For MgSiN2 (Pna2_1), the strain along [100] under uniaxial stress is varied until the band gap reaches 5.446 eV, within 0.009 eV. Each value comes from HSE06@PBE in GPAW. Structures come from an earlier relaxation with PBEsol. Runs are only possible at the settings 0, +1, +2 and +3 %.

The first run, at +2 %, gives 5.387 eV. The result lies below the target. To find the direction, a second run at +1 % follows, giving 5.449 eV.

With this result inside the tolerance, the search is complete. An interpolation between the runs puts the exact value of 5.446 eV at about +1.05 %.